Searching crystals of space group Fdd2 for a target density

Among 9 crystals of space group Fdd2, we seek one whose density is 5.90 g/cm³, within 0.30 g/cm³. Calculations with PBE in VASP 6.6.1 check the candidates one at a time. The table below gives the mean atomic mass of each candidate, which is known in advance.

<table>
<tr><th>candidate</th><th>mean atomic mass (u)</th></tr>
<tr><td>GeSe2</td><td>77</td></tr>
<tr><td>ZrSiGe</td><td>64</td></tr>
<tr><td>LiMnPO4</td><td>22</td></tr>
<tr><td>TiP2S6</td><td>34</td></tr>
<tr><td>TiS6N2</td><td>30</td></tr>
<tr><td>WSb2</td><td>142</td></tr>
<tr><td>HfSiGe</td><td>93</td></tr>
<tr><td>TiSiGe</td><td>50</td></tr>
<tr><td>In2TeS</td><td>97</td></tr>
</table>

Earlier results give a useful hint, at least for crystals of space group Fdd2. The mean atomic masses and densities mostly move together. So a candidate with a higher mean atomic mass likely has a higher density.

1. We start with TiS6N2. The result is 1.55 g/cm³.
2. The result is below the target. We turn to a crystal with a higher mean atomic mass: HfSiGe, at 93 u. Its result is 9.08 g/cm³.
3. A linear estimate puts the ideal mean atomic mass at about 66 u. Among those left, ZrSiGe is nearest with 64 u. It gives 6.08 g/cm³.

The result is within the tolerance of the target value. This crystal is the answer.